The band gap of GdGa3O6 (R3) as a function of strain along [0001] under uniaxial stress

I now ask what strain along [0001] under uniaxial stress brings the band gap of GdGa3O6 (R3) to 2.704 eV, allowing a tolerance of 0.009 eV. To find out, I carried out a series of LDA+U calculations in VASP. The geometries come from an earlier relaxation with PBEsol. The available data are limited to the settings -2.4, -1.2, 0, +1.2 and +2.4 %.

The first run, at 0 %, gives 2.730 eV. This is too high. Since one run does not tell me in which direction to move, I made a second run at -2.4 %, which gives 2.779 eV.

A linear estimate from the last two results places the target near +1.3 %. I therefore ran at +1.2 %, the closest setting available, which gives 2.683 eV. No setting meets the tolerance. The target of 2.704 eV lies between the results for 0 % and +1.2 %, two neighbouring settings, but neither comes close enough. The nearer of the two is +1.2 %, with 2.683 eV, and a straight line between the two results reaches the target at about +0.7 %.